Selecting from films that contain silicon by electron affinity

The question is which of 11 films that contain silicon has an electron affinity of 2.77 eV to within 0.10 eV. The electron affinity is obtained candidate by candidate from r2SCAN calculations in GPAW 26.7.0.

We begin from the band gaps obtained in earlier calculations, shown for each candidate in the table that follows.

```
candidate        crystal structure             film  band gap (eV)
SiGe(11-20)                  P-6m2  9.8 Å, H-capped           1.50
Si3Ge2Sn(11-20)               P3m1  4.0 Å, H-capped           2.31
SiO2(110)                    I-42d            5.3 Å           4.97
ZnSiP2(110)                  I-42d            3.8 Å           1.75
SiSn(11-20)               wurtzite  8.5 Å, H-capped           1.77
SrGaSiH(11-20)                P3m1            6.3 Å           0.15
Y2Si2O7(010)                P2_1/c            5.4 Å           4.30
HfSiC2(11-20)                 P3m1            5.0 Å           0.65
HfSiSe(100)                 P4/nmm            7.2 Å           0.15
Al2Si2O7(001)                 C2/c            4.4 Å           4.54
Si3C(11-20)                   P3m1            8.4 Å           0.30
```

For films that contain silicon, earlier results indicate that the band gap and the electron affinity mostly move in opposite directions, with a larger band gap going with a smaller electron affinity. We let this guide the search.

1. We start with SiSn(11-20) and obtain an electron affinity of 3.14 eV.
2. The result is too high, so we pick Y2Si2O7(010), which has a larger band gap of 4.30 eV. Its calculation gives 2.09 eV.
3. A linear estimate based on the last two results gives a band gap of about 2.66 eV, and Si3Ge2Sn(11-20), with 2.31 eV, is closest among the remaining candidates. Its result is 2.84 eV.

The search is thus finished after three runs, since this crystal is the one we set out to find.